Determination of the share of P replaced by Sb that yields a prescribed transverse speed of sound in GaP (zinc blende)

At which share of P replaced by Sb does the transverse speed of sound of GaP (zinc blende) come to 2.3 km/s, within 0.1 km/s? This is determined below with PET-MAD-S 1.6 in UPET. The settings considered here are restricted to 0, 25, 50, 75 and 100 %.

At 25 %, a value of 3.1 km/s is obtained. The result exceeds the target. A second run, at 50 %, is needed to establish the direction, and it gives 2.7 km/s.

A linear estimate from the last two runs places the target near 75 %. The closest setting available is 75 %, and it yields 2.5 km/s. From a straight line through the two most recent results, the target is expected at about 100 %. The run is made at 100 %, the nearest available setting, and gives 2.3 km/s. The result is therefore sufficiently close to the target of 2.3 km/s, and no further runs were needed.